**Finding a wanted density among crystals that contain selenium**

Among 13 crystals that contain selenium, I look for one with a density of 5.0 g/cm³, allowing 0.2 g/cm³ either way. Each candidate is calculated separately with PET-OMAD-S in UPET.

The mean atomic mass of each candidate is already known and is listed below.

```
candidate,structure,mean atomic mass (u)
GePb2Se3,P-3m1,121
Ge2Sb2Se5,Cm,87
CsBiSe2,R-3m,125
Hg2PbTe2Se,Imm2,157
Cd2HgSe3,I-4m2,110
WSiSe5,I4mm,87
CaPb3Se2S2,R-3m,110
Li2HgSnSe3S,Cm,75
Mg2Zn3CdSe5S,P3m1,65
NaLiSe2,P6_3/mmc,47
SnPb4Se5,R-3m,134
Ga2CuAgSe4,Aem2,78
Zn2BeSeS2,P3m1,47
```

I choose the next candidate using a trend from earlier results: in crystals that contain selenium, a higher mean atomic mass mostly comes with a higher density. My first calculation is for GePb2Se3, and it gives 7.7 g/cm³. Since the value is too high, I choose a crystal with a lower mean atomic mass, namely Mg2Zn3CdSe5S at 65 u. Its result is 4.5 g/cm³. If I draw a straight line through the last two results, the target falls at a mean atomic mass of about 74 u. The closest remaining candidate is Li2HgSnSe3S, at 75 u, and it yields 5.0 g/cm³. This candidate is the one I wanted, found after three runs.